This section searches 11 crystals that contain barium for a crystal with a band gap of 2.27 eV, allowing a deviation of 0.10 eV. Calculations with PBEsol in Quantum ESPRESSO are carried out for one candidate after another. Before the search, the mean atomic mass of all candidates is known. The values are given below.

| candidate | structure | mean atomic mass (u) |
|---|---|---|
| BaSrZnO3 | Imm2 | 56.39 |
| BaW2PbO8 | I-4 | 70.02 |
| Ba2Pd4Sb2PN | P4mm | 98.88 |
| Ba3HfSn2O9 | Cmmm | 64.79 |
| BaSrBi6 | P4/mmm | 184.85 |
| BaPTe3 | P2_1/c | 110.22 |
| Ba3SrNb2O9 | P-3m1 | 55.29 |
| BaBeTe2 | P3m1 | 100.39 |
| BaCa2PbBiSbS | I4mm | 112.50 |
| BaPtAs | P2_13 | 135.78 |
| BaSrO4 | P4/mmm | 48.16 |

The choice is guided by earlier results for crystals that contain barium, in which a higher mean atomic mass was mostly accompanied by a smaller band gap.

The first candidate is BaPTe3, whose band gap comes out as 0.91 eV.

This is too low, so the next candidate should have a lower mean atomic mass: Ba3HfSn2O9, with 64.79 u. It gives 2.21 eV.

This crystal meets the target of 2.27 eV within the tolerance, and the search ends after two runs.